### Dependence of the transverse strain of Be2CdHgS4 (P3m1) on strain along [0001] under uniaxial stress

Sought: the strain along [0001] under uniaxial stress that gives Be2CdHgS4 (P3m1) a transverse strain of -0.489 % ± 0.050 %. Method: PET-OMat-S. Program: UPET. Calculations are available only at -1.5, -0.75, +0.75 and +1.5 %.

The search begins at -0.75 % with a result of 0.280 %.
The result is too high. The next setting, +0.75 %, was taken on the side indicated by the fact that a crystal that is stretched in one direction usually shrinks across it. It gave -0.246 %.
By a linear estimate from the two latest runs, the target lies at about +1.44 %. The run is made at +1.5 %, the nearest possible setting, and gives -0.479 %.
This satisfies the tolerance for the target value -0.489 %, and the search ends after three runs.